Screening crystals of three elements for a target longitudinal speed of sound

The goal is to find, among 12 crystals of three elements, a crystal with a longitudinal speed of sound of 5.774 km/s. A deviation of 0.100 km/s is accepted. The longitudinal speed of sound of each candidate is computed separately with PBEsol in the unnamed code.

The mean nearest-neighbour distance of each candidate is known from earlier calculations. The values are listed below.

```
candidate          mean nearest-neighbour distance (Å)
In3CoNi2 (Cmmm)                                  2.572
YHfC2 (R-3m)                                     2.362
Zr4AgAu (P4/mmm)                                 2.969
Mg2Ni3N (R-3m)                                   2.305
K2Na3Br5 (I4/mmm)                                2.973
HfWSi (I4mm)                                     2.687
Ti2VC3 (P-3m1)                                   2.107
NbVMo2 (F-43m)                                   2.703
CsRb3H4 (Pm-3m)                                  3.015
ZrCoGe2 (P4/nmm)                                 2.535
Cu2PtW (P4/mmm)                                  2.657
NiPt3W (Cm)                                      2.654
```

The choice of candidates follows a trend seen in earlier results for crystals of three elements. In these, a larger mean nearest-neighbour distance usually comes with a lower longitudinal speed of sound. The first candidate is YHfC2. Its longitudinal speed of sound comes out as 6.214 km/s. The result exceeds the target. So we choose In3CoNi2, whose mean nearest-neighbour distance is larger at 2.572 Å. Its result is 4.853 km/s. From a linear estimate through the last two points, the target lies at a mean nearest-neighbour distance of about 2.430 Å. ZrCoGe2, at 2.535 Å, comes closest and returns 5.709 km/s. This crystal fulfils the target of 5.774 km/s. The search is complete.